At which biaxial strain in its plane does the band gap of NbReMo2S8 (single layer) reach 0.98 eV, within 0.03 eV? Calculations with PBEsol in VASP 6.6.1 answer this. The possible settings are 0, +1, +2 and +3 %. Values between them were not calculated.

A first calculation at 0 % yields 1.20 eV. A result that is too high at an extreme setting leaves settings on one side only. The search therefore continued with +2 %. This run gave 0.88 eV. The last two runs define a straight line. It meets the target at about +1.4 %. The next run is at +1 %, the nearest setting. The result is 1.04 eV. The search found no setting within the tolerance. The target of 0.98 eV falls between the results for +1 % and +2 %. No setting lies between these two. The best result is that for +1 %, 1.04 eV. A linear estimate puts the target at about +1.4 %.